## The pressure at which FeNi3 (R-3m) reaches a target density

We search for the pressure that sets the density of FeNi3 (R-3m) to 9.014 g/cm³ within 0.040 g/cm³. Each run uses SevenNet-0 in SevenNet 0.13.0. Calculations are available only at 0, 3, 6, 9 and 12 GPa.

The initial setting is 0 GPa. It yields 8.793 g/cm³. The result to date is too low. The next step follows from the fact that pressure raises the density. Setting 6 GPa gives 9.230 g/cm³. A straight line through the last two runs reaches the target near 3.0 GPa. The nearest available setting is 3 GPa. It gives 9.021 g/cm³. The target, 9.014 g/cm³, is thus met within the tolerance. In total the search took three runs.